Aim: among 16 crystals of space group Pmmm, find one with a Debye temperature of 290 K, within 10 K. Candidates are calculated one by one with PBEsol in the unnamed plane-wave code.

Earlier calculations give the mean nearest-neighbour distance of each candidate, as listed below.

| candidate | mean nearest-neighbour distance (Å) |
|---|---|
| MnAlNiAu | 2.66 |
| RhIrWMo | 2.73 |
| CoNiMo2 | 2.60 |
| MnAlNiRh | 2.53 |
| CoCuAuSn | 2.65 |
| Ca3SnSe4 | 2.94 |
| NaAgCl2 | 2.74 |
| TiIrSi2 | 2.60 |
| TiPdSi2 | 2.62 |
| Ca3GeSe4 | 2.88 |
| TiNbCu2 | 2.65 |
| AlCoNiIr | 2.56 |
| Ti3NbN4 | 2.10 |
| VNi4Mo | 2.49 |
| AlFeNiIr | 2.56 |
| ZrTa3C4 | 2.23 |

Earlier results for crystals of space group Pmmm show that those with a larger mean nearest-neighbour distance mostly have a lower Debye temperature. This guides the choice here, though the rule is drawn from crystals of space group Pmmm only.

The search starts with MnAlNiRh, whose Debye temperature comes out at 436 K. Above the target, so the search moves to a larger mean nearest-neighbour distance. RhIrWMo, with 2.73 Å, gives 456 K. Against the rule of thumb, RhIrWMo ends up further from the target. Clearly mean nearest-neighbour distance is not the only factor. The search goes on. Since the value is too high, Ca3SnSe4 is chosen for its larger mean nearest-neighbour distance of 2.94 Å. Its result is 296 K. This is the crystal in question, and the search ends.